### Choosing the biaxial strain in the (001) plane that gives Si2CN4 (Aea2) a wanted mean nearest-neighbour distance

We look for the biaxial strain in the (001) plane at which Si2CN4 (Aea2) has a mean nearest-neighbour distance of 1.5258 Å. A deviation of up to 0.0009 Å is accepted. The calculations use PW91 in SIESTA. The available settings are limited to -2.4, -1.2, 0, +1.2 and +2.4 %.

A first calculation at −2.4 % yields 1.5082 Å.

At this point the value is too low. The relevant fact is that stretching a crystal usually moves its atoms apart. This points to 0 % as the next setting. The run gives 1.5117 Å.

The last step went the right way but not far enough. The next run is at +1.2 %, further on. It gives 1.5178 Å.

A linear estimate from the last two runs puts the target near +2.8 %. The closest setting that can be used is +2.4 %. The run there gives 1.5257 Å.

That meets the target of 1.5258 Å. No further runs are needed.